The aim here is to find the biaxial strain in the (001) plane that gives AlGaPN (Pmm2) a mean nearest-neighbour distance of 2.0643 Å within 0.0010 Å. All calculations were done with SevenNet-l3i5 in SevenNet. Only -2, -1, 0, +1 and +2 % can be used as settings.

A first run at −2 % results in 2.0482 Å. The value so far is too low. Since stretching a crystal usually moves its atoms apart, I moved to −1 %, which gave 2.0535 Å. A linear estimate from the last two points gives about +1.0 %, so I chose the nearest available setting, +1 %. This yields 2.0642 Å. This falls within the tolerance, which ends the search after three runs.